This search looks for the share of Pt replaced by Ni at which the formation energy of PdPtSi (Amm2) hits -0.7186 eV/atom to within 0.0005 eV/atom, using PBEsol as implemented in VASP. Calculations can be done at 0, 33.3, 66.7 and 100 %, and at no other setting.

Starting point: 33.3 %, which gives -0.7175 eV/atom. That is too high, and a single run does not tell us which way to go, so we make a second run at 100 %. It gives -0.6289 eV/atom. Wrong direction. So we turn around and try 0 %, which gives -0.7200 eV/atom. Between the neighbouring settings 0 % and 33.3 % the result passes through -0.7186 eV/atom, but neither run lands within the tolerance. The nearest is 33.3 % with -0.7175 eV/atom. A straight line between the two results puts the crossing at about 19 %. No setting is found.